This search covers 11 crystals of space group I4/mmm that contain ruthenium and targets a Drude plasma energy of 8.903 eV within 0.100 eV. The Drude plasma energy is calculated for each candidate in turn, with PBEsol in the unnamed code.

Earlier calculations provide the following volumes per atom for the candidates.

| candidate | volume per atom (Å³) |
|---|---|
| BaRu2P2 | 19.246 |
| Nb2Ru | 16.183 |
| LaRu2P2 | 17.063 |
| TiRu3 | 13.818 |
| Ta2CuRu | 14.958 |
| TaAl2Ru | 15.051 |
| Ta2AgRu | 16.000 |
| Ta2AlRu | 15.751 |
| CuRuW2 | 14.048 |
| PtRhRu2 | 13.759 |
| RuMo2 | 14.866 |

For crystals of space group I4/mmm that contain ruthenium, earlier results suggest that the Drude plasma energy is mostly lower where the volume per atom is larger, and the search follows this trend.

The first result, for BaRu2P2, is 3.382 eV. The result is below the target. Next is TiRu3, with a smaller volume per atom of 13.818 Å³, giving 6.162 eV. The value is too low, and PtRhRu2, having a smaller volume per atom of 13.759 Å³, is therefore examined. It gives 8.889 eV. That matches the target of 8.903 eV, so this is the crystal sought.